### Crystals that contain palladium: screening by Fermi velocity

This entry searches 11 crystals that contain palladium for a Fermi velocity of 9.687 ×10⁵ m/s within 0.300 ×10⁵ m/s. Each candidate is calculated in turn with LDA in PySCF 2.15.1. The geometries were relaxed with PBEsol prior to these calculations.

For every candidate the mean atomic mass is available beforehand:

| candidate | mean atomic mass (u) |
|---|---|
| FePd (P-3m1) | 81 |
| FePd (CsCl type) | 81 |
| AgAuPdSn (P3m1) | 132 |
| CuAuPdSn (P3m1) | 121 |
| ScPd3 (Cu3Au type) | 91 |
| AuPdSn2 (P-3m1) | 135 |
| TiPd3 (Cu3Au type) | 92 |
| PdSe (rock salt) | 93 |
| PdS (NiAs type) | 69 |
| PdSe (NiAs type) | 93 |
| NiPd (P-3m1) | 83 |

Earlier results for crystals that contain palladium show that those with a higher mean atomic mass mostly have a higher Fermi velocity. This trend guides the choice of candidates, and it applies only to crystals that contain palladium. The search begins with FePd (CsCl type), whose Fermi velocity comes out at 2.653 ×10⁵ m/s. Too low: the search moves to a higher mean atomic mass, choosing AuPdSn2 (135 u). The result is 9.850 ×10⁵ m/s. The search stops here, since this crystal meets the target. Total: two runs.